### Crystals that contain hafnium screened for a target formation energy

Which of 10 crystals that contain hafnium has a formation energy of −1.503 eV/atom, within 0.040 eV/atom? To answer this, the formation energy is calculated with PET-MAD-S 1.6 in UPET for one candidate after another. Earlier calculations give the mean nearest-neighbour distance of each candidate, as listed below.

```
candidate          mean nearest-neighbour distance (Å)
HfTaVC3 (C2/c)                                    2.15
ZrHf2C2N (I4mm)                                   2.29
La2HfS2N2 (P-6m2)                                 2.48
HfNbAlC (P-3m1)                                   2.38
HfTi2NbSi4 (Pmmm)                                 2.60
Hf3CdN4 (Pm-3m)                                   2.28
HfTi2CN2 (Immm)                                   2.17
HfTi5CN5 (Cm)                                     2.11
HfTa5C6 (P-3m1)                                   2.24
HfVN2 (P-6m2)                                     2.14
```

The selection is guided by a trend seen in earlier results for crystals that contain hafnium: a larger mean nearest-neighbour distance mostly comes with a higher formation energy.

First, HfTi5CN5 is calculated, giving −1.846 eV/atom. That is too low. A candidate with a larger mean nearest-neighbour distance is needed, so HfTa5C6 (2.24 Å) comes next and gives −0.806 eV/atom. From the last two results, a straight line reaches the target at a mean nearest-neighbour distance of roughly 2.15 Å. The remaining candidate closest to this is HfTaVC3, at 2.15 Å, and it gives −0.786 eV/atom. With HfTaVC3, the value moved away from the target despite the rule of thumb, so the mean nearest-neighbour distance is not the whole story. The search carries on from here. Since the value is too high, the next choice is HfVN2, with a smaller mean nearest-neighbour distance of 2.14 Å. The result is −1.518 eV/atom. This crystal meets the requirement, and the search ends here.